# Searching among crystals of space group P4/mmm for a crystal with a prescribed mean nearest-neighbour distance

The task is to identify, among 11 crystals of space group P4/mmm, a crystal whose mean nearest-neighbour distance equals 2.168 Å within 0.040 Å. Calculations are performed with vdW-DF-cx in SIESTA for one candidate at a time.

To guide the search, we use the mean atomic mass, which is known for each candidate and is shown below.

| candidate | mean atomic mass (u) |
|---|---|
| YPbPTe | 113.67 |
| Sr2TiNbO6 | 41.20 |
| Ca2TaAlO6 | 38.41 |
| CaCoO2 | 32.75 |
| AlAgO2 | 41.71 |
| YPbPS | 89.78 |
| Ba2HfTiO6 | 59.70 |
| GaSnTe2 | 110.91 |
| VGa | 60.33 |
| SrCaHf2O6 | 58.07 |
| CaCuO2 | 33.91 |

Earlier results for crystals of space group P4/mmm show that those with a higher mean atomic mass mostly also have a larger mean nearest-neighbour distance, and this guides the choice of the next candidate.

We begin with Sr2TiNbO6, and the calculation gives 2.127 Å. To raise the value toward the target, a crystal with a higher mean atomic mass is chosen next: AlAgO2, at 41.71 u, which gives 2.016 Å. With AlAgO2 the value moved in the wrong direction, so the mean atomic mass alone does not decide the result. Nevertheless, the search is continued. To raise the value toward the target, a crystal with a higher mean atomic mass is chosen next: Ba2HfTiO6, at 59.70 u, which gives 2.180 Å. The crystal therefore matches the target within the tolerance and is the one the search was looking for.